Tuning the density of WMoSe4 (P-3m1) by biaxial strain in the (0001) plane

The task in this entry is to find the biaxial strain in the (0001) plane at which the density of WMoSe4 (P-3m1) comes to 8.45 g/cm³, with a tolerance of 0.04 g/cm³. I use GFN1-xTB in tblite. I can only run calculations at the following settings: 0, +1.5, +3 and +4.5 %.

I start at 0 % and obtain 8.53 g/cm³. So far the result is too high. It is known that stretching a crystal usually lowers its density. This points me to +3 %, and that run gives 8.11 g/cm³. I choose +1.5 % next, a setting between 0 % and +3 %, whose results enclose the target. It yields 8.31 g/cm³. No available setting meets the target. The neighbouring settings 0 % and +1.5 % give results on either side of 8.45 g/cm³, and neither is close enough. I report 0 % as the closest, with 8.53 g/cm³, and estimate by linear interpolation that the target would be reached at about +0.5 %.